**Workflow record: minimum optical phonon frequency of GeSeS (P3m1) controlled by biaxial strain in the (0001) plane**

The question was which biaxial strain in the (0001) plane gave GeSeS (P3m1) a minimum optical phonon frequency of 121.98 cm⁻¹, within 1.00 cm⁻¹. It was answered with calculations using PBE+D3(BJ) in GPAW. The workflow allowed runs at -2.4, -1.6, -0.8 and 0 % and at no other settings.

The first run, at -0.8 %, gave 125.93 cm⁻¹. As the value exceeded the target and one run could not show the direction, a second run was made at -2.4 %. It returned 118.65 cm⁻¹. The last two runs, joined by a straight line, pointed to about -1.67 %. At -1.6 %, the closest available setting, the result was 121.91 cm⁻¹. The result lay close enough to the target of 121.98 cm⁻¹, so the search stopped here.